This section looks for a mean nearest-neighbour distance of 2.1819 Å, within 0.0300 Å, among 14 crystals that contain barium. We compute the mean nearest-neighbour distance of each candidate separately, with r2SCAN in the unnamed code.

The mean atomic mass of each candidate is already known. The table lists it.

```
candidate                  mean atomic mass (u)
BaTi2PbS6 (P4/mmm)                         63.3
BaPtSi3 (I4mm)                             83.3
BaSiO3 (cubic perovskite)                  42.7
BaZrAl2O6 (R32)                            37.9
Ba3Ti2TaO9 (P-3m1)                         55.5
BaGe5 (P6/mmm)                             83.4
Ba2ScTiO6 (Fm-3m)                          46.3
BaPbNCl (Pmm2)                             98.5
BaGeO3 (cubic perovskite)                  51.6
BaB6 (Pm-3m)                               28.9
BaTiO3 (R3m)                               46.6
BaS (rock salt)                            84.7
Ba3ZnP2O (P4/mmm)                          79.3
Ba2NbGaO6 (P4/mmm)                         53.3
```

In earlier results for crystals that contain barium, the mean atomic mass and the mean nearest-neighbour distance mostly rise together. A higher mean atomic mass thus points to a larger mean nearest-neighbour distance. This guides the choice.

1. The search begins with Ba2NbGaO6, which gives a mean nearest-neighbour distance of 2.1432 Å.
2. The result is too low. We turn to a higher mean atomic mass and choose BaTi2PbS6 (63.3 u). It yields 2.5832 Å.
3. From the last two results, a linear estimate gives a mean atomic mass of about 54.2 u. Among the remaining crystals, Ba3Ti2TaO9 is nearest, at 55.5 u. The calculation gives 2.1669 Å.

This is the crystal that was sought.